Adjusting biaxial strain in the (0001) plane to reach a specified mean nearest-neighbour distance in La2O3 (P6/mmm)

The aim is to find the biaxial strain in the (0001) plane at which La2O3 (P6/mmm) has a mean nearest-neighbour distance of 2.4571 Å, within 0.0020 Å. Each run is a PBEsol calculation in Quantum ESPRESSO 7.5. No settings other than -2, -1, 0, +1 and +2 % can be run.

A first calculation at -2 % yields 2.4243 Å. The search moves to -1 %, because the value is too low and stretching a crystal usually moves its atoms apart. At -1 % the result is 2.4330 Å.

A straight line through the last two runs reaches the target at about +1.8 %. The nearest available setting is +2 %, which gives 2.4613 Å. With the target between the values at -1 % and +2 %, the next setting is +1 %, which lies between the two. The result is 2.4515 Å. +1 % and +2 % are adjacent and their results straddle 2.4571 Å. Neither is close enough. +2 % gives the smaller deviation, with 2.4613 Å. On a straight line, 2.4571 Å would be reached at about +1.6 %.